Among 8 crystals of space group P-4m2, one with an elastic constant C33 of 62 GPa, within 2 GPa, is wanted. The calculations are done with HSE06 in the unnamed code, candidate by candidate.

The table below collects the mean nearest-neighbour distance of the candidates, taken from earlier calculations.

| candidate | mean nearest-neighbour distance (Å) |
|---|---|
| MgCdS2 | 2.478 |
| Zn2SeO | 2.184 |
| Al3CuP2Te2 | 2.465 |
| Al3CuP2Se2 | 2.389 |
| MgCdSe2 | 2.600 |
| Al3CuP2S2 | 2.323 |
| Cd2SeO | 2.384 |
| MgCdTe2 | 2.810 |

For crystals of space group P-4m2, a larger mean nearest-neighbour distance has mostly gone together with a lower elastic constant C33 in earlier results, and this helps us decide which candidate to try. The search starts with Cd2SeO, which gives 65 GPa. Since the result is above the target, we look for a larger mean nearest-neighbour distance. Al3CuP2Se2, at 2.389 Å, gives 109 GPa. The result for Al3CuP2Se2 moved away from the target, against the rule of thumb. So the mean nearest-neighbour distance is not all that counts. The search goes on. Since the result is above the target, we look for a larger mean nearest-neighbour distance. MgCdSe2, at 2.600 Å, gives 61 GPa. This result meets the tolerance, so this crystal is the one we wanted.